Here, 12 crystals of space group P6_3/mmc are candidates. One of them should have a longitudinal speed of sound of 3.43 km/s, within 0.20 km/s. The candidates are calculated one by one with PBEsol, using VASP. Earlier calculations give the following values of mean nearest-neighbour distance for the candidates.

```
candidate  mean nearest-neighbour distance (Å)
Cs3AgO                                   3.025
Na3Bi                                    3.161
Li3P                                     2.458
LiAuGe                                   2.662
V2SnC                                    2.236
ScAl3C3                                  2.060
SrAuSb                                   2.956
Cu                                       2.522
TaB2                                     1.952
K3P                                      3.270
Li2MgSn                                  2.800
Na3P                                     2.865
```

For crystals of space group P6_3/mmc, earlier results indicate that a larger mean nearest-neighbour distance mostly goes with a lower longitudinal speed of sound. The candidates are chosen with this in mind.

1. For Na3Bi, taken first, a longitudinal speed of sound of 2.93 km/s is found.
2. The value is too low. The next candidate, Cs3AgO, has a smaller mean nearest-neighbour distance (3.025 Å). For it, 1.71 km/s is obtained.
3. The result for Cs3AgO moved away from the target. This goes against the rule of thumb. So the mean nearest-neighbour distance is not all that counts. The search is continued. Because the last result is too low, we move to LiAuGe, whose mean nearest-neighbour distance of 2.662 Å is smaller. The calculation yields 3.43 km/s.

The target of 3.43 km/s is met by this crystal. The search stops here.